Searching crystals of three elements for a given effective hole mass

Among 13 crystals of three elements, I looked for one with an effective hole mass of 2.501 mₑ, give or take 0.080 mₑ. Each candidate was calculated separately with BLYP in VASP. For the geometries, I used structures that had already been relaxed with r2SCAN, a different method.

The table below lists the band gap of each candidate, as known from earlier calculations.

```
candidate	structure	band gap (eV)
SnSiO4	P2	2.3
Si3GeO8	C2	4.9
Hf2GeN4	Imma	1.0
HfGe2N4	spinel	2.5
YNbO4	P2/c	3.5
Mg6Se5S	R3	2.9
Zn6Se5S	R3	1.4
Hf5GeN8	R-3m	0.7
Sc3In2N5	Immm	1.1
LiNbS3	R3c	0.9
Nb2Pd3S8	Pbam	0.7
KSbS2	C2/c	1.6
ThTi2O6	C2/c	3.2
```

Among crystals of three elements, the earlier data show band gap and effective hole mass mostly rising together: a larger band gap usually means a larger effective hole mass. The choice of candidates follows that.

Hf2GeN4 comes first, at 0.585 mₑ.

The value falls short, so the search moves to a larger band gap. Mg6Se5S, with 2.9 eV, comes out at 0.652 mₑ.

That's too low, so next is a crystal with a larger band gap: YNbO4, at 3.5 eV. It gives 1.827 mₑ.

That's below the target. Next is Si3GeO8, whose band gap is larger at 4.9 eV, and it gives 2.449 mₑ.

This one meets the target of 2.501 mₑ, so the search ends here after four runs.